# Which biaxial strain in the (001) plane gives Pt2Si (I4/mmm) the wanted minimum optical phonon frequency

Target: a minimum optical phonon frequency of 143.67 cm⁻¹ for Pt2Si (I4/mmm), within 2.00 cm⁻¹. The biaxial strain in the (001) plane is varied. Runs use r2SCAN in the unnamed plane-wave code. Runs are available only at -3, -1.5, 0, +1.5 and +3 %.

Run 1 at 0 % gives 136.41 cm⁻¹. The value is below the target. With one run the direction is not known, so the second run is at +3 %. Result: 156.69 cm⁻¹. A linear estimate from the last two runs puts the target at about +1.1 %. The next run is at +1.5 %, the nearest setting. Result: 142.81 cm⁻¹. This is within the tolerance. The search ends.